Finding the biaxial strain in the (001) plane that gives ScHf3Ti4Si8 (Pm) the wanted volume per atom

The question here is what biaxial strain in the (001) plane brings the volume per atom of ScHf3Ti4Si8 (Pm) to 16.757 Å³, to within 0.030 Å³. Calculations with PET-OMat-S in UPET answer it. Calculations were possible at 0, +0.8, +1.6 and +2.4 %, and at no other settings.

Run 1 at 0 % comes out at 16.173 Å³. Stretching a crystal usually gives it more volume. Given that the value is too low, +1.6 % is the sensible next setting, and it gives 16.561 Å³.

Drawing a straight line through the last two results puts the target near +2.41 %. I ran the nearest setting, +2.4 %, and got 16.754 Å³. Close enough to the target of 16.757 Å³. Done after three runs.